**Searching crystals that contain tungsten for a wanted density**

This entry follows a search through 14 crystals that contain tungsten for a density of 6.448 g/cm³, within 0.100 g/cm³. Each candidate is calculated in turn with rev-vdW-DF2, using VASP 6.6.1. We already have the mean atomic mass for all candidates, as shown here:

```
candidate    structure  mean atomic mass (u)
NbWSe3S           P3m1                  91.0
WMo3Te4Se3S         Pm                 104.3
NbReW2Te8         Pmm2                 139.0
WMoSe2S2            Pm                  83.6
Hf3WTe6Se2        P3m1                 136.9
TaW2Se4S2         P3m1                 103.2
HfWMo2Te7Se         Pm                 127.2
W2NCl8             P-1                  60.5
Ta2W4C5N            Cm                  97.6
V2WMoTe8         P-6m2                 116.9
TaNbWMoSe8        Pmm2                  98.8
MnWP2Br2         P-6m2                  76.8
Ti2W2Te6SeS         Pm                 111.7
Zr2WSnSe8         P3m1                  93.1
```

The choice is guided by earlier results for crystals that contain tungsten, where the density is mostly higher when the mean atomic mass is higher.

Starting with WMo3Te4Se3S, we get 7.518 g/cm³.

Too high. We move to a lower mean atomic mass and try Zr2WSnSe8 (93.1 u), which gives 6.408 g/cm³.

That fits, so the search stops with this crystal.